With PBEsol in VASP, 13 crystals that contain magnesium are calculated one at a time until an effective electron mass within 0.02 mₑ of 0.29 mₑ is found. For each candidate, the minimum direct gap is already available from previous calculations, as follows.

```
candidate            minimum direct gap (eV)
Mg4Ta2S9 (P-3c1)                         1.0
MgZnCdTe3 (P6_3mc)                       1.0
MgZnCd2S4 (P222_1)                       1.7
MgZnCd3Te5 (Cm)                          1.0
MgZn3Se2S2 (Cmm2)                        1.7
MgHfAl2O6 (Imm2)                         3.9
Mg3CdSiSnO8 (R3m)                        1.8
Ca2MgBi2H4O10 (P-1)                      1.5
MgHfZnSnO6 (R3)                          3.2
MgZn3Cd3Se7 (R3m)                        0.8
Ba2MgO3 (P-3m1)                          2.3
MgPb4Te3Se2 (I-4m2)                      0.6
MgSnAs2 (I-42d)                          0.5
```

Among crystals that contain magnesium, earlier calculations indicate that a larger minimum direct gap usually goes with a larger effective electron mass, and the search is guided accordingly.

The search starts with MgZnCd2S4, which gives 0.17 mₑ. This is too low, so a crystal with a larger minimum direct gap is taken next: Ba2MgO3, with 2.3 eV. It gives 0.56 mₑ. Linear estimate from the last two results: a minimum direct gap of about 1.9 eV. The closest candidate left is Mg3CdSiSnO8, at 1.8 eV, which gives 0.29 mₑ. The crystal sought has thus been found, and the search is complete.